Search among 10 crystals of space group Fm-3m for one with an effective electron mass of 0.45 mₑ, with a tolerance of 0.02 mₑ. The effective electron mass of each candidate is calculated in turn, with r2SCAN in VASP 6.6.1.

Earlier calculations already give the band gap of every candidate, listed below.

| candidate | band gap (eV) |
|---|---|
| Na2PtI6 | 0.4 |
| Li6VBr8 | 2.4 |
| CsRbCd2Br6 | 1.4 |
| Cs2KSbI6 | 2.6 |
| Sr2AlBiO6 | 0.7 |
| LaScAl2O6 | 2.1 |
| KNa2InF6 | 5.3 |
| K2AgBiCl6 | 2.1 |
| K3LaCl6 | 5.2 |
| Na3YBr6 | 3.8 |

Earlier results for crystals of space group Fm-3m show that those with a larger band gap mostly have a larger effective electron mass. This guides the choice among the candidates. A first calculation on Cs2KSbI6 returns 0.42 mₑ. Since this falls short, a candidate with a larger band gap is chosen: K3LaCl6 (5.2 eV), which returns 0.52 mₑ. The two most recent results, joined by a straight line, point to a band gap of roughly 3.4 eV. Na3YBr6, with 3.8 eV, is the nearest remaining candidate, and its calculation gave 0.44 mₑ. That matches the target within tolerance, and the search ends with this crystal.